The aim was to find which of 8 crystals of the NiAs type had a density of 5.69 g/cm³, within 0.10 g/cm³. The density was calculated for one candidate at a time with PET-OMat-S in UPET 0.3.1.

For all candidates, the mean atomic mass was known beforehand:

\begin{tabular}{lr}
\hline
candidate & mean atomic mass (u) \\
\hline
InBi & 161.9 \\
PdBi & 157.7 \\
PbS & 119.6 \\
CoSe & 69.0 \\
GaPb & 138.5 \\
YSb & 105.3 \\
NbTe & 110.3 \\
SnP & 74.8 \\
\hline
\end{tabular}

Earlier results for crystals of the NiAs type showed that those with a higher mean atomic mass mostly had a higher density. This trend guided the choice of candidates. The search began with InBi, which gave 8.39 g/cm³. Since the value exceeded the target, NbTe was chosen for its lower mean atomic mass of 110.3 u. Its result was 7.59 g/cm³. Too high. A lower mean atomic mass was sought, and SnP, at 74.8 u, gave 5.57 g/cm³. Since the value fell short of the target, YSb was chosen for its higher mean atomic mass of 105.3 u. Its result was 5.66 g/cm³. This was the crystal sought, and the search for 5.69 g/cm³ ended after four runs.